Crystals that contain niobium screened for a given formation energy

Among 16 crystals that contain niobium, one with a formation energy of -1.22 eV/atom ± 0.05 eV/atom is to be found. r2SCAN calculations in GPAW are made for one candidate at a time. The table below gives the known mean atomic mass of every candidate.

\begin{tabular}{lr}
\hline
candidate & mean atomic mass (u) \\
\hline
TaNb2Al7Co2 (Cm) & 56.1 \\
Nb3VN5 (Cm) & 44.4 \\
HfNbRu2Mo4 (P4/mmm) & 107.2 \\
TaNb3C2N2 (Pm) & 64.0 \\
TiNbCu6 (Pmm2) & 65.3 \\
TaNb2Al7Cu2 (Cm) & 56.9 \\
Nb3Bi (Pm-3n) & 121.9 \\
Na3NbS4 (I-43m) & 36.3 \\
Nb3MoO8 (Cmmm) & 41.9 \\
NbC (zinc blende) & 52.5 \\
Ti2Ta2NbC5 (Imm2) & 61.1 \\
Nb5Te4 (I4/m) & 108.3 \\
NbFeSb (half-Heusler) & 90.2 \\
Nb2Mo2Si5Ge3 (Amm2) & 61.3 \\
Nb2AsN (Pc) & 68.7 \\
TaNbVN3 (Amm2) & 61.1 \\
\hline
\end{tabular}

For crystals that contain niobium, earlier results indicate that the formation energy is mostly higher when the mean atomic mass is higher. This trend was applied when selecting candidates.

First, Na3NbS4 is tried, giving -1.32 eV/atom.

Too low a value is found, so the search moves to a higher mean atomic mass. For Nb3MoO8, with 41.9 u, -2.62 eV/atom is obtained.

The rule of thumb is not followed by Nb3MoO8, whose result lies further from the target. Other factors than the mean atomic mass must play a part, and the search is continued. With the result below the target, NbFeSb is calculated next, as its mean atomic mass of 90.2 u is higher. This yields -0.27 eV/atom.

The linear estimate from the last two results is a mean atomic mass of about 70.7 u. The remaining candidate nearest to that is Nb2AsN, at 68.7 u, and it gave -0.67 eV/atom.

Following a straight line through the last two results, a mean atomic mass of about 39.1 u should fit. Nb3VN5, with 44.4 u, is the nearest remaining and gives -1.19 eV/atom.

This crystal matches the target of -1.22 eV/atom within the tolerance and is taken as the result of the search.